# The band gap of BN (wurtzite) as a function of biaxial strain in the (0001) plane

At which biaxial strain in the (0001) plane does the band gap of BN (wurtzite) come to 5.088 eV, within 0.010 eV? We answer this with LDA calculations in ABINIT. The crystal structures stem from an earlier PBE relaxation. Runs are available at -0.75, 0, +0.75 and +1.5 % and at no other setting.

At 0 %, the first calculation yields 5.058 eV. This is too low, and one run does not show which way to go, so we try +1.5 % next. It gives 5.157 eV.

From the last two runs, a linear estimate puts the target at about +0.45 %. The run at +0.75 %, the nearest available setting, returns 5.111 eV. The search ends without a suitable setting. The target of 5.088 eV lies between the results for 0 % and +0.75 %, which are neighbours, but neither falls within the tolerance. The closest is +0.75 %, with 5.111 eV, and a straight line between the two results reaches the target at about +0.42 %.